### Screening crystals of space group Fm-3m by volume per atom

The question is which of 13 crystals of space group Fm-3m reaches a volume per atom of 12.833 Å³, to within 1.000 Å³. Each candidate is calculated separately with SevenNet-0, using SevenNet. The table below lists the mean atomic mass of each candidate, which is already known.

```
candidate   mean atomic mass (u)
Rb2HfCl6                    62.5
Cs3PBr6                     90.9
Na2NbVO6                    28.6
Ba2NaRuO6                   49.5
CaTi2SnO6                   35.1
KNa2CoF6                    25.8
La2VCuS6                    58.5
LaTaSn2O6                   65.3
Li2NbVO6                    25.4
AlW3                       144.6
Y2TiAlO6                    34.9
K2NbVO6                     31.8
Cs2InAgBr6                  96.8
```

To decide which candidate to try, we use what is known about crystals of space group Fm-3m. Earlier results show that those with a higher mean atomic mass mostly have a larger volume per atom.

The first calculation is for Cs2InAgBr6 and gives 35.426 Å³.

This is too high, so the next candidate should have a lower mean atomic mass. We take Li2NbVO6, whose mean atomic mass is 25.4 u. It gives 11.551 Å³.

Linear estimate from the last two results: mean atomic mass about 29.2 u. The nearest remaining candidate, Na2NbVO6 at 28.6 u, gives 11.780 Å³.

To raise the result, we choose a higher mean atomic mass. The candidate K2NbVO6 (31.8 u) gives 12.369 Å³.

No further crystals need to be checked, because this result is within the tolerance. This crystal is the one that was looked for.